The aim is to find the biaxial strain in the (0001) plane at which BiFeO3 (R3c) has a volume per atom of 11.764 Å³ (tolerance 0.030 Å³). Calculations were run with PBEsol in the unnamed plane-wave code. The available settings are limited to -3, -2, -1 and 0 %.

At 0 %, the starting point, the result is 12.110 Å³.

The current value is too high, and stretching a crystal usually gives it more volume. The search therefore continued with -2 %, which produced 11.844 Å³.

On a straight-line estimate the target falls at about -2.6 %, so the next run is at the nearest setting, -3 %. It gives 11.719 Å³.

The search closes with no setting found. -3 % gives the closest result, 11.719 Å³, and is one of the two neighbouring settings -3 % and -2 % whose results bracket 11.764 Å³. Joining those results with a straight line gives about -2.6 % for the target.

All of the runs described above are given in the following table, in the order in which they were made.

```
strain (%)  volume per atom (Å³)
0                         12.110
-2                        11.844
-3                        11.719
```